For MnCoNiPd (Pmm2), we seek the biaxial strain in the (010) plane giving a density of states near the Fermi level of 1.135 states/eV per atom, with a tolerance of 0.006 states/eV per atom, from LDA calculations carried out in GPAW. Prior to these calculations, the structures were relaxed with PBEsol. Calculations are available only at -1, 0, +1 and +2 %.

Starting at 0 %, we obtain 1.192 states/eV per atom. A single run leaves the direction open, and the value is above the target. We therefore calculate at +2 % as well and obtain 1.119 states/eV per atom. Since the results at 0 % and +2 % bracket the target, we run at +1 %, between the two, and obtain 1.150 states/eV per atom. Neither +1 % nor +2 % reaches 1.135 states/eV per atom within the tolerance, although the two neighbouring settings bracket it. A linear fit through both results gives about +1.5 %. The best available setting is +1 %, with 1.150 states/eV per atom.